The question is at which pressure the volume per atom of MnNi (Amm2) reaches 10.39 Å³, within 0.04 Å³. I answered it with rev-vdW-DF2 calculations in VASP. The only settings I can do runs at are 0, 5, 10 and 15 GPa.

First I tried 15 GPa. That gives 10.15 Å³. The result so far is too low, and pressure lowers the volume per atom. That points to 5 GPa, and the run there gave 10.64 Å³. Linearly, the last two runs point to about 10.1 GPa. I used 10 GPa, the nearest available setting, which comes out at 10.38 Å³. That is within the tolerance, so I stopped there.